This section searches 10 crystals that contain gold for a minimum direct gap of 1.4 eV, within 0.1 eV. Calculations are done individually with GPAW 26.7.0, using r2SCAN. Values of volume per atom for each candidate, from earlier calculations, are listed below.

| candidate | structure | volume per atom (Å³) |
|---|---|---|
| Cs3AuSe | P6_3/mmc | 55.449 |
| AgAuF4 | I4/mcm | 14.724 |
| NbAu3Te3Se | R3m | 30.238 |
| K3AuO | Pm-3m | 28.417 |
| ScTi2AuO6 | I-42m | 10.920 |
| Cu7AuO4 | P2/m | 13.520 |
| AlCd2AuTe4 | I-42m | 32.388 |
| RbAuSe | Cmcm | 32.988 |
| Au2Se | Pn-3m | 28.571 |
| Ga2CuAuSe4 | I-4 | 23.286 |

The selection uses a trend from earlier results for crystals that contain gold: where the volume per atom is larger, the minimum direct gap is mostly larger.

1. Starting with AgAuF4, the result is 1.0 eV.
2. Since the value is below the target, K3AuO is chosen next for its larger volume per atom of 28.417 Å³. It yields 0.8 eV.
3. For K3AuO, the value shifted in the wrong direction. The volume per atom therefore does not determine the result alone, and further candidates are needed. Since the value is below the target, RbAuSe is chosen next for its larger volume per atom of 32.988 Å³. It yields 2.4 eV.
4. A straight line through the last two results puts the target at a volume per atom of about 30.131 Å³. Of the remaining candidates, NbAu3Te3Se comes nearest (30.238 Å³), and it gives 1.4 eV.

The crystal therefore matches the target, and no further candidates are needed.